Searching among crystals that contain gallium for a target band gap

The question here is which of 15 crystals that contain gallium has a band gap of 2.37 eV, within 0.20 eV. The band gap is calculated for one candidate at a time with HSE06 in the unnamed code. Relaxed structures were taken from a prior step with PBEsol. For all candidates, the known mean atomic mass is given in the following table.

\begin{tabular}{lr}
\hline
candidate & mean atomic mass (u) \\
\hline
GaInS2 (Pmn2\_1) & 62 \\
Al2Ga3InSb6 (P31m) & 92 \\
Al2GaSb3 (P3m1) & 81 \\
GdGaO3 (C2/m) & 55 \\
Ga2AsN (F-43m) & 57 \\
Al2GaIn2As5 (R3m) & 73 \\
AlGa2In2N5 (I-4m2) & 47 \\
Ga2AsP (F-43m) & 61 \\
GaAlP2 (R3m) & 40 \\
NbGaO4 (Cmmm) & 38 \\
GaInAsN (R3m) & 68 \\
Na2GaNiF7 (Imma) & 28 \\
MnGa2O4 (spinel) & 37 \\
AlGa4As3P2 (I-4m2) & 59 \\
Ga2O3 (R-3c) & 37 \\
\hline
\end{tabular}

Among crystals that contain gallium, a higher mean atomic mass has mostly gone with a smaller band gap in earlier results, and the choice of candidates follows this.

Starting with MnGa2O4, the calculation gives 3.13 eV. Too high a result points to a higher mean atomic mass, and AlGa2In2N5, at 47 u, is calculated next, yielding 1.99 eV. From a straight line through the last two points, a mean atomic mass of about 44 u should meet the target. The nearest candidate left is GaAlP2, at 40 u, giving 2.27 eV. Here the tolerance is met, and this crystal is the one that was looked for.